The aim here is to find the biaxial strain in the (001) plane at which the volume per atom of NiPt3Si2Ge2 (Pm) reaches 14.82 Å³, within 0.03 Å³. The calculations use PBE in CP2K. The settings available for the runs were -4.5, -3, -1.5 and 0 %, and no others.

We start at 0 %, which gives 15.44 Å³. The value so far is too high. Since stretching a crystal usually gives it more volume, the next setting should lie on the side that corrects this, so we try −1.5 %, which gives 15.21 Å³. Going by a straight line through the last two runs, the target lies at about −4.0 %. So the next run is at −4.5 %, the nearest possible setting, which gives 14.83 Å³. The result is within the tolerance, so the search is complete after three runs in total.